For MnCoNiPd (Pmmm) I look for the biaxial strain in the (001) plane at which the net spin moment per atom comes to 1.323 μB, within 0.004 μB, using LDA calculations in SIESTA. For the structures I relied on a prior relaxation with PBEsol, a separate method from the one behind these numbers. My calculations are limited to the following settings: -1, -0.5, 0, +0.5 and +1 %.

My first calculation is at +0.5 %. It gives 1.313 μB. This falls short of the target. To see which way the value moves, I add a run at 0 % and get 1.289 μB. Since the last step took me further from the target, I go to +1 % on the other side. There I get 1.335 μB. No available setting works here. The target of 1.323 μB falls between the results of the neighbours +0.5 % and +1 %, and neither is within the tolerance. The closest is +0.5 % at 1.313 μB. Interpolating linearly, I would expect the target at roughly +0.73 %.